Question: which of 9 crystals of four elements has a minimum direct gap of 5.08 eV, within 0.10 eV? We calculate the minimum direct gap with HSE06 in the unnamed plane-wave code, one candidate at a time. The crystal structures were relaxed beforehand with r2SCAN, a different method from the one used here. Each candidate with its mean atomic mass, which we already have:

| candidate | structure | mean atomic mass (u) |
|---|---|---|
| LaYV2O8 | I-4 | 38.14 |
| Ca2SiGeN4 | I-4 | 29.61 |
| SiGeSn2O8 | Cmmm | 38.84 |
| GaIn4Sb3As2 | Cm | 104.41 |
| La2MgGeO6 | R-3 | 47.07 |
| TiPbBi2O6 | Pmm2 | 76.90 |
| Ba2CuO2F | R-3m | 64.87 |
| Sc2AlBiO6 | P-6m2 | 42.19 |
| LaScAl2O6 | P-3m1 | 33.38 |

Among crystals of four elements, a higher mean atomic mass has mostly gone with a smaller minimum direct gap in earlier results, so the search uses that.

1. Starting with TiPbBi2O6, we get a minimum direct gap of 2.81 eV.
2. Since that is too low, we pick a crystal with a lower mean atomic mass, namely Sc2AlBiO6 at 42.19 u. It gives 3.22 eV.
3. The value falls short. A lower mean atomic mass should help, so Ca2SiGeN4, at 29.61 u. It gives 5.01 eV.

So this is the crystal we were looking for.